Calculations with HSE06 in the unnamed plane-wave code are used to find the biaxial strain in the (0001) plane at which the minimum direct gap of Ba2CuO2F (R-3m) comes to 3.79 eV, allowing a deviation of 0.01 eV. All structures used here were first relaxed with r2SCAN. Only the settings -1, 0, +1 and +2 % are accessible to calculation.

Starting at +2 %, one obtains 3.73 eV.
The first run used a setting at one end of the available range, and its result was too low. Only settings on one side therefore remain, and the next run uses +1 %, which gives 3.79 eV.
It agrees with the target of 3.79 eV within the tolerance, which concludes the search.